For Cu (fcc), the share of Cu replaced by Al is sought at which the mean nearest-neighbour distance equals 2.52 Å to within 0.02 Å. The mean nearest-neighbour distance is calculated with PBEsol using VASP 6.6.1. It should be recorded that runs were possible at 0, 25, 50, 75 and 100 % and at no other settings.

A first calculation was made at 50 %. It gave 2.58 Å.

As the value is too high and the direction is not yet known, a second point was calculated at 0 %. The result was 2.52 Å. The run at 0 % gives 2.52 Å, which satisfies the target. This concludes the search, which required two runs.